Finding a match for a given entropy at 298 K in crystals that contain nitrogen

Which of these 12 crystals that contain nitrogen has an entropy at 298 K of 20.5 J/(K·mol of atoms), within 0.6 J/(K·mol of atoms)? We calculate the entropy at 298 K one candidate at a time, using PET-OMAD-S in UPET. Earlier calculations give the volume per atom of each candidate:

```
candidate  structure  volume per atom (Å³)
TiGaN2        P4/mmm                   9.5
SrCaBrN         P2/m                  22.0
Sc3InN4        Pm-3m                  11.5
In2PN          P-4m2                  20.0
VWN2           P-6m2                   9.3
ScZr3N4        Pm-3m                  11.6
TaRuN         P4/nmm                  11.8
In4SbN3        P-43m                  19.4
AlN         P4_2/mnm                  10.9
Al3PN2         I-4m2                  13.2
Al6P5N          P31m                  18.3
ScAlN2        P4/mmm                   9.9
```

For crystals that contain nitrogen, earlier results show a trend: those with a larger volume per atom mostly have a higher entropy at 298 K. The search uses this. The first run is on ScAlN2. It gives 15.6 J/(K·mol of atoms). The value falls short. A crystal with a larger volume per atom should help. Al3PN2, at 13.2 Å³, gives 14.9 J/(K·mol of atoms). Al3PN2 went the wrong way. So the volume per atom is not all that counts. We go on. Since the result is too low, the next candidate should have a larger volume per atom. Al6P5N, at 18.3 Å³, gives 20.3 J/(K·mol of atoms). The target was 20.5 J/(K·mol of atoms). This crystal meets it, so the search stops.